For MnFeAs (P-62m), I searched for the share of Fe replaced by Ru that brings the lattice parameter a to 6.450 Å ± 0.007 Å. All runs used PBE in GPAW. I can only run calculations at the following settings: 0, 33.3, 66.7 and 100 %.

At 33.3 %, the first result was 6.428 Å.

With the value too low and only one run done, I chose 100 % as a probe. It gave 6.529 Å.

The results at 33.3 % and 100 % enclose the target. A run at 66.7 % gave 6.450 Å.

The result lies within the tolerance of the target, so no further runs are needed.